**Choosing among crystals that contain lead to match a set maximum zone-centre phonon frequency without LO shift**

The question here is which of 12 crystals that contain lead has a maximum zone-centre phonon frequency without LO shift of 481.42 cm⁻¹, to within 20.00 cm⁻¹. We calculate the maximum zone-centre phonon frequency without LO shift for one candidate at a time with MACE-MPA-0 in MACE. Earlier calculations provide the bulk modulus for every candidate, shown here.

\begin{tabular}{lr}
\hline
candidate & bulk modulus (GPa) \\
\hline
NiPb3P4 (I-42m) & 51.16 \\
Au4PbBi (F-43m) & 80.54 \\
Ge3PbO8 (C2/m) & 169.17 \\
Sn4PbSe5 (I4/mmm) & 46.53 \\
Pb2TeS (P4/mmm) & 41.05 \\
ZrTiPb2O6 (Pmm2) & 63.63 \\
Ba2TiPbO6 (Fm-3m) & 130.95 \\
Ge5Pb (P3m1) & 56.19 \\
Pb2SeS (R-3m) & 46.28 \\
HfAg2PbO4 (P-3m1) & 97.92 \\
Ti4ZnPbC2 (P-6m2) & 142.48 \\
Ge3PbO8 (Cmmm) & 172.23 \\
\hline
\end{tabular}

Earlier results for crystals that contain lead show that those with a higher bulk modulus mostly have a higher maximum zone-centre phonon frequency without LO shift, which guides the choice.

For Ge5Pb, the first candidate, the calculated maximum zone-centre phonon frequency without LO shift is 248.30 cm⁻¹. This is below the target, so we move to a crystal with a higher bulk modulus, namely HfAg2PbO4 (97.92 GPa), which gives 501.03 cm⁻¹. That makes this the crystal we were after, and the search is complete.